Calculations with PET-MAD-S 1.6 in UPET 0.3.1 were used to find, among 15 crystals of space group Cm that contain arsenic, one whose bulk modulus is 47.3 GPa, within 2.0 GPa. One candidate was calculated at a time.

The formation energy of each candidate is known from earlier calculations and is listed below.

| candidate | formation energy (eV/atom) |
|---|---|
| Al2Ga2InAs5 | −0.4905 |
| Al3In2Sb2As3 | −0.3756 |
| In3SbAsN | −0.0334 |
| In6Sb3As2P | −0.2751 |
| Al5Ga3As4P4 | −0.3576 |
| Ga5SbAs4 | −0.3901 |
| AlGa5As3P2N | −0.4267 |
| In5As2P3 | −0.3741 |
| Al5In2Sb4AsP2 | −0.3463 |
| Al5SbAs3P | −0.5407 |
| Ta3NbAs4P4 | −0.6306 |
| TaWMo2As6 | −0.2894 |
| GaIn2Sb2As | −0.2737 |
| Al5GaSbAs3P2 | −0.5181 |
| Al7Ga2As6P3 | −0.6049 |

Earlier results for crystals of space group Cm that contain arsenic show that those with a higher formation energy mostly have a lower bulk modulus, and this was used to guide the choice of candidates.

A value of 56.9 GPa was obtained for Al5In2Sb4AsP2, the first candidate. To bring the result down, In6Sb3As2P was taken next, as its formation energy of −0.2751 eV/atom is higher. It gave 49.7 GPa. The last two results, joined by a straight line, reach the target at a formation energy of about −0.2514 eV/atom. The candidate nearest to this, GaIn2Sb2As (−0.2737 eV/atom), gave 48.1 GPa. With this value the target of 47.3 GPa is reached within the tolerance, and this crystal was taken as the answer after three runs.